Using Quantum ESPRESSO and PBEsol, we search for the pressure at which PtS (P4_2/mmc) reaches a Young's modulus of 88 GPa within 1 GPa. Calculations are available only at the following settings: 0, 2.5, 5, 7.5 and 10 GPa.

At 0 GPa, the first result is 94 GPa. Here the first result is too high, and it came from an extreme setting. That leaves settings on one side only. Taking 5 GPa next, we obtain 85 GPa. Fitting a straight line to the last two results puts the target at roughly 3.3 GPa. Running at 2.5 GPa, the nearest setting, gives 90 GPa. No setting meets the target of 88 GPa. Its value falls between the results for 2.5 GPa and 5 GPa, which are neighbours, but both miss it. Of the two, 2.5 GPa comes closest at 90 GPa, and linear interpolation places the target at about 3.5 GPa.